Objective: find the strain along [110] under uniaxial stress at which the mean nearest-neighbour distance of RuO2 (rutile) reaches 1.939 Å within 0.001 Å. Each run is an r2SCAN calculation in the unnamed plane-wave code. Runs are available only at the following settings: 0, +0.75, +1.5 and +2.25 %.

The initial calculation at 0 % yields 1.934 Å. As stretching a crystal usually moves its atoms apart, a value that is too low indicates on which side to continue. The next run uses +1.5 % and yields 1.945 Å. The last two results, joined by a straight line, put the target near +0.68 %. The run is made at +0.75 %, the closest available setting, and gives 1.939 Å. The tolerance is met. No further runs are made.

Summary of all runs, in the order carried out:

```json
[
  {"strain (%)": 0, "mean nearest-neighbour distance (Å)": 1.934},
  {"strain (%)": 1.5, "mean nearest-neighbour distance (Å)": 1.945},
  {"strain (%)": 0.75, "mean nearest-neighbour distance (Å)": 1.939}
]
```